Using LDA in CP2K 2026.2, I calculate the mean nearest-neighbour distance of 9 crystals that contain tin one at a time until one gives 2.940 Å within 0.040 Å.

I already have the mean atomic mass for every candidate, as listed here.

```
candidate            mean atomic mass (u)
Si7SnC8 (Cm)                         25.7
Si3GeSnC3 (Pm)                       39.0
SnP2 (P2_1/m)                        60.2
Zr5GaSn3 (P6_3/mcm)                  98.0
Sn2SeS (Pmn2_1)                      87.1
SnBiSbTe4 (R3m)                     137.1
SnO (Pmn2_1)                         67.4
Ge3SnTe4 (C2/m)                     105.9
InSnTe2 (P4/mmm)                    122.2
```

Among crystals that contain tin, those with a higher mean atomic mass have mostly shown a larger mean nearest-neighbour distance in earlier results. I relied on this when selecting candidates.

My first calculation is for Zr5GaSn3 and gives 2.817 Å.

Too low, so next comes Ge3SnTe4 with a higher mean atomic mass of 105.9 u, giving 2.948 Å.

This is the crystal I was looking for.